This search goes through 8 crystals of space group P6_3cm, calculating the band gap of each in turn with PBEsol in VASP 6.6.1, until one reaches 3.62 eV within 0.07 eV. Listed below: the known mean atomic mass of all candidates.

| candidate | mean atomic mass (u) |
|---|---|
| LuGaO3 | 59 |
| Li8SnO6 | 18 |
| Li8SiO6 | 12 |
| YGaO3 | 41 |
| Li8GeO6 | 15 |
| Ag3As | 100 |
| ScGaO3 | 33 |
| Li8TiO6 | 13 |

Earlier results for crystals of space group P6_3cm show that those with a higher mean atomic mass mostly have a smaller band gap. This guides the choice.

Starting with Li8SnO6 gives 2.32 eV. That is too low, so a crystal with a lower mean atomic mass is next: Li8SiO6, whose mean atomic mass is 12 u. It gives 4.57 eV. From the last two results, a straight line points to a mean atomic mass near 15 u. Running Li8GeO6, at 15 u, gives 3.62 eV. With a result matching 3.62 eV, this crystal is the one looked for. It took three runs.